This search looked among 12 crystals of space group R3m for one with an effective hole mass of 0.454 mₑ, within 0.060 mₑ. Candidates were calculated one after another using PBEsol in VASP 6.6.1. Before the search, the minimum direct gap of each candidate was already known from earlier calculations:

| candidate | minimum direct gap (eV) |
|---|---|
| Zn2Pb3Se2S3 | 1.0 |
| Si6Ge | 1.3 |
| Cd4Te3Se | 0.3 |
| Zr2Si3C5 | 1.1 |
| Ga4InAsP4 | 0.8 |
| Zn7Se2S5 | 1.4 |
| Y2ScAl2N5 | 2.4 |
| Be4CdSe2S3 | 2.1 |
| Hf2CoAuSn2 | 1.0 |
| NaAsBrN | 1.7 |
| Al3InSb3As | 0.7 |
| AlB4P4N | 1.9 |

Among crystals of space group R3m, a larger minimum direct gap mostly went with a larger effective hole mass in earlier results, and the search made use of this.

The first candidate was Be4CdSe2S3, with an effective hole mass of 0.645 mₑ. This was too high, so a crystal with a smaller minimum direct gap came next: AlB4P4N, with a minimum direct gap of 1.9 eV. It gave 0.415 mₑ. The value was within the tolerance, so this crystal was taken as the result of the search.